Matching a target maximum zone-centre phonon frequency without LO shift across crystals of three elements

Among 12 crystals of three elements, we look for a maximum zone-centre phonon frequency without LO shift of 290 cm⁻¹, within 20 cm⁻¹. One candidate at a time, PET-MAD-S 1.6 calculations in UPET give the maximum zone-centre phonon frequency without LO shift. For each candidate we already know the mean atomic mass, as listed below.

| candidate | structure | mean atomic mass (u) |
|---|---|---|
| Mg10GaTl | C2 | 43 |
| TiWSi2 | Pmm2 | 72 |
| LaTiSi2 | Pmc2_1 | 61 |
| NbMoO4 | Pmn2_1 | 42 |
| Ta2SiC | R-3m | 100 |
| PbTiO3 | P4mm | 61 |
| Sn3Se2S | Immm | 91 |
| SrW2O6 | C2/m | 61 |
| CdAg2Au | P-3m1 | 131 |
| AlInCu | Fmmm | 68 |
| Pb3SeS2 | C2/m | 127 |
| In4Se3S3 | R32 | 79 |

Among crystals of three elements, a higher mean atomic mass mostly goes with a lower maximum zone-centre phonon frequency without LO shift, according to earlier results. This guides which candidate we try. For LaTiSi2, the first candidate, we get 392 cm⁻¹. Since the value is too high, we try TiWSi2, which has a higher mean atomic mass (72 u). It gives 421 cm⁻¹. The result for TiWSi2 runs against the rule of thumb, so other factors besides the mean atomic mass play a part. Since the value is too high, we try Sn3Se2S, which has a higher mean atomic mass (91 u). It gives 162 cm⁻¹. Fitting a straight line to the last two results gives about 82 u for the mean atomic mass. The closest candidate left is In4Se3S3 (79 u), which yields 292 cm⁻¹. This crystal matches the target of 290 cm⁻¹, and the search ends.